For MgBr2 (CdI2 type), we look for the share of Br replaced by Cl that gives a density of 2.84 g/cm³, accepting a deviation of 0.07 g/cm³. The runs are done with VASP at the PBE+D3(BJ) level. Each run must use one of the settings 0, 25, 75 and 100 %. Other settings are not available.

Run 1 is made at 25 %. Result: 3.53 g/cm³. Too high. To learn the direction, we make a second run at 75 %, which yields 2.80 g/cm³. This lies within the tolerance around the target of 2.84 g/cm³, so the search ends after two runs. An interpolation between the runs places the exact value of 2.84 g/cm³ at about 72.3 %.